We look for a minimum optical phonon frequency of 306.6 cm⁻¹, within 6.0 cm⁻¹, among 9 crystals of space group R3m. Each candidate is calculated in turn with PBE in CP2K. Here are the mean nearest-neighbour distances of all candidates, taken from earlier calculations.

```
candidate   mean nearest-neighbour distance (Å)
Ga5Sb2As2P                                2.506
GeTe                                      2.860
Hg4Te3Se                                  2.827
AlBN2                                     1.651
In4AsP2N                                  2.459
BaTiO3                                    2.057
CdHgS2                                    2.583
Cd3Hg2Te5                                 2.878
Ge3C                                      2.154
```

In previous results for crystals of space group R3m, the minimum optical phonon frequency is mostly lower when the mean nearest-neighbour distance is larger. That trend guides which candidate to try. We start with Cd3Hg2Te5. Its minimum optical phonon frequency comes out as 16.2 cm⁻¹. Below the target. Next is AlBN2, with a mean nearest-neighbour distance of 1.651 Å, which is smaller. The calculation gives 305.8 cm⁻¹. Since this lies within the tolerance, the search ends with this crystal.